Search over strain along [0001] under uniaxial stress for a target volume per atom in YAlIn2O6 (R3)

At which strain along [0001] under uniaxial stress does YAlIn2O6 (R3) reach a volume per atom of 11.982 Å³, to within 0.007 Å³? This is settled by AM05 calculations run in VASP 6.6.1. Only -0.8, 0, +0.8 and +1.6 % are available as settings for the runs.

A first run is made at 0 % and gives 12.032 Å³. With the value too high and the fact that stretching a crystal usually gives it more volume, −0.8 % is the next setting to run. It yields 11.983 Å³. This meets the tolerance. Search finished.